The density of SiGeSn3 (R3m) as a function of biaxial strain in the (0001) plane

The question here: at what biaxial strain in the (0001) plane does the density of SiGeSn3 (R3m) reach 5.224 g/cm³, within 0.007 g/cm³? We answer it with GFN1-xTB calculations in tblite. In this set of calculations, runs are possible at -3, -2, -1 and 0 % and nowhere in between.

Starting at -1 %, we obtain 5.261 g/cm³. The current value is too high. From physics, stretching a crystal usually lowers its density, so the search moves on to 0 %. The result is 5.220 g/cm³.

This lands close enough to 5.224 g/cm³, and we stop. Between the runs, interpolation suggests 5.224 g/cm³ is reached precisely at about -0.10 %.